### Finding the pressure that gives Sr2ZrTiO6 (Pmm2) a chosen mean nearest-neighbour distance

For Sr2ZrTiO6 (Pmm2), we search for the pressure that brings the mean nearest-neighbour distance to 2.0763 Å, accepting any result within 0.0006 Å. All runs use PBEsol in VASP. Runs are available at 0, 2, 4, 6 and 8 GPa and at no other settings.

The first run, at 0 GPa, gives 2.0787 Å.

The value obtained so far is too high. Since pressure usually brings the atoms closer together, the next run uses 2 GPa, which gives 2.0764 Å. With this result inside the tolerance, we stop after two runs.